**Searching over the pressure for a target change in volume per atom in Hf (hcp)**

Using GPAW with MS2, we search for the pressure at which the change in volume per atom of Hf (hcp) equals -1.4 % within 0.2 %. The set of available settings is limited to 1.5, 3, 4.5 and 6 GPa.

The first run, at 6 GPa, gives -4.7 %. At the extreme setting the value is too low. With no setting further out to try, the search has to continue on the opposite side, and 4.5 GPa is the next candidate. Its result is -3.6 %. From a straight line through the two most recent points, the target lies near 1.5 GPa. At 1.5 GPa, the nearest available setting, the result is -1.3 %. As this falls within the tolerance, we stop the search, having made three runs in total.